# Control of the lattice parameter a of AlBN2 (P-6m2) by pressure

We searched for the pressure at which the lattice parameter a of AlBN2 (P-6m2) equals 2.858 Å to within 0.001 Å. All runs used PBE+D3(BJ) as implemented in Quantum ESPRESSO. The accessible settings are restricted to 0, 1, 2 and 4 GPa.

The initial run at 0 GPa resulted in 2.871 Å. So far the result is too high. It is known that pressure usually shortens the lattice parameters. The search therefore moves to 2 GPa. There the value is 2.863 Å. The last two runs define a straight line that meets the target at roughly 3.2 GPa. The nearest setting we could use was 4 GPa, and it gave 2.856 Å. The search ends without a suitable setting. The neighbouring settings 2 GPa and 4 GPa bracket the target of 2.858 Å. Both results lie outside the tolerance. The nearer result is 2.856 Å, obtained at 4 GPa. Linear interpolation places the target at about 3.4 GPa.